**Locating the pressure that sets the band gap of TaSbCl8 (Cmmm)**

We searched for the pressure at which the band gap of TaSbCl8 (Cmmm) equals 1.011 eV to within 0.005 eV. All runs used PBE+D3(BJ) as implemented in VASP 6.6.1. The accessible settings are restricted to 0, 0.5, 1, 1.5 and 2 GPa.

The starting point was 0.5 GPa, which gave 1.060 eV. Since one run alone gives no direction and the value was too high, a second run followed at 1.5 GPa. It yielded 1.009 eV.

This meets the tolerance. In total, the search required two runs. An interpolation between the runs places the exact value of 1.011 eV at about 1.461 GPa.